What we set out to find was the biaxial strain in the (0001) plane that brought the minimum direct gap of Ga6AsP5 (P3m1) to 0.852 eV within 0.020 eV, using PBE+D3 calculations in GPAW 26.7.0. Only the settings -1, 0, +1 and +2 % are admissible for the calculations.

We opened with a run at 0 %. It returned 1.003 eV. The value was above the target, but a single point did not show the direction, so we tried -1 % next and got 1.147 eV. We drew a straight line through the last two points, which hit the target near +1.0 %. We ran at +1 %, the closest setting we had, and got 0.861 eV. That was within the tolerance, so we stopped there.

To keep track, we put all of those runs into one table, in the order we ran them.

\begin{tabular}{lr}
\hline
strain (\%) & minimum direct gap (eV) \\
\hline
0 & 1.003 \\
-1 & 1.147 \\
1 & 0.861 \\
\hline
\end{tabular}